Screening crystals of space group P-43m for a target minimum direct gap

The target is a minimum direct gap of 3.60 eV, within 0.10 eV. There are 8 crystals of space group P-43m to choose from. Each is calculated in turn with revTPSS in VASP. The table below shows the mean nearest-neighbour distance for each candidate. The values come from earlier calculations.

```
candidate  mean nearest-neighbour distance (Å)
Hf3TiO8                                  2.002
NbCu3S4                                  2.340
VCu3S4                                   2.248
Al4SbAs3                                 2.502
TaCu3S4                                  2.331
MgHg3Te4                                 2.825
Sc3GaN4                                  2.047
Hf3GeO8                                  1.959
```

Among crystals of space group P-43m, a larger mean nearest-neighbour distance mostly goes with a smaller minimum direct gap. This follows from earlier results and guides the search. For VCu3S4, the first candidate, the calculated minimum direct gap is 1.45 eV. Since the value is too low, we move to a smaller mean nearest-neighbour distance. The candidate is Hf3GeO8 (1.959 Å), which gives 4.48 eV. By a linear estimate, the target needs a mean nearest-neighbour distance of about 2.043 Å. Among the remaining crystals, Sc3GaN4 is closest at 2.047 Å. Its result is 1.93 eV. A straight line through the last two results puts the target at a mean nearest-neighbour distance of about 1.989 Å. Of the candidates left, Hf3TiO8 comes nearest, with 2.002 Å. It gives 3.54 eV. The result is close enough to the target of 3.60 eV. This crystal is the answer, found after four runs.